The aim is to find, among 13 crystals that contain antimony, one with a volume per atom of 26.76 Å³ to within 0.60 Å³. Each candidate is calculated in turn with MACE-MPA-0 in MACE.

The following table gives the known mean atomic mass for all candidates.

\begin{tabular}{lrr}
\hline
candidate & structure & mean atomic mass (u) \\
\hline
Al2In4B2Sb7As & Amm2 & 91.38 \\
Al2GaSbN4 & Pm & 37.68 \\
FeMoSbP & P3m1 & 76.13 \\
GaFeSb2O6 & R3 & 46.51 \\
GaIn2Sb3 & P3m1 & 110.77 \\
AlGa2SbAs2 & Imm2 & 73.01 \\
CaCd2Sb2 & P-3m1 & 101.68 \\
Ga5SbAs4P2 & R3 & 69.33 \\
Ga4SbP3 & P-43m & 61.70 \\
Li6BiSb & Pmmn & 46.55 \\
AlBSbAs & Pm & 58.62 \\
AlInSbP & Pmm2 & 73.63 \\
KZn4SbO3 & P-6m2 & 52.26 \\
\hline
\end{tabular}

The choice is guided by earlier results for crystals that contain antimony: where the mean atomic mass is higher, the volume per atom is mostly larger as well.

The calculation for Al2GaSbN4, the first candidate, yields a volume per atom of 12.95 Å³.

The value is short of the target, so we pick FeMoSbP, whose mean atomic mass is higher at 76.13 u. The calculation gives 15.63 Å³.

Too low. The next choice is GaIn2Sb3, whose mean atomic mass of 110.77 u is higher, and its result is 34.01 Å³.

A straight line through the last two results puts the target at a mean atomic mass of about 97.11 u. Of the remaining candidates, CaCd2Sb2 comes nearest (101.68 u), and it gives 29.68 Å³.

A linear estimate from the last two results gives a mean atomic mass of about 95.55 u. The closest remaining candidate is Al2In4B2Sb7As, at 91.38 u, which yields 28.93 Å³.

Status: no match found. The rule guiding the search, together with the results so far, puts the required mean atomic mass between 76.13 u and 91.38 u. None of the candidates not yet computed lies there. Closest result: Al2In4B2Sb7As, with 28.93 Å³.